Among 11 crystals of space group P-43m, the one sought has a minimum optical phonon frequency of 43 cm⁻¹, allowing 3 cm⁻¹. Its minimum optical phonon frequency is obtained candidate by candidate with MACE-MPA-0 in MACE.

The table lists the bulk modulus for each candidate, known from earlier calculations.

```json
[
  {"candidate": "Nb2Cd3P4", "bulk modulus (GPa)": 82.62},
  {"candidate": "Sn3P4", "bulk modulus (GPa)": 41.41},
  {"candidate": "V4Fe7RhSi4", "bulk modulus (GPa)": 297.99},
  {"candidate": "Al4As3P", "bulk modulus (GPa)": 88.55},
  {"candidate": "Ge7C", "bulk modulus (GPa)": 78.36},
  {"candidate": "Si7Sn", "bulk modulus (GPa)": 81.26},
  {"candidate": "Na3LiBr4", "bulk modulus (GPa)": 14.85},
  {"candidate": "Zr3GeO8", "bulk modulus (GPa)": 230.16},
  {"candidate": "Na3LiCl4", "bulk modulus (GPa)": 19.07},
  {"candidate": "AlIn3N4", "bulk modulus (GPa)": 133.21},
  {"candidate": "W4GeC3", "bulk modulus (GPa)": 106.71}
]
```

Within crystals of space group P-43m, earlier results link a higher bulk modulus to a higher minimum optical phonon frequency in most cases, which guides the choice of candidates.

The search opens with V4Fe7RhSi4, whose minimum optical phonon frequency comes out as 134 cm⁻¹.

With the result too high, Ge7C is chosen for its lower bulk modulus of 78.36 GPa. It returns 85 cm⁻¹.

Since the result exceeds the target, Na3LiBr4 follows, its bulk modulus being lower at 14.85 GPa. The result is 41 cm⁻¹.

This crystal matches the target of 43 cm⁻¹ and is the one that was looked for. The search ends after three runs.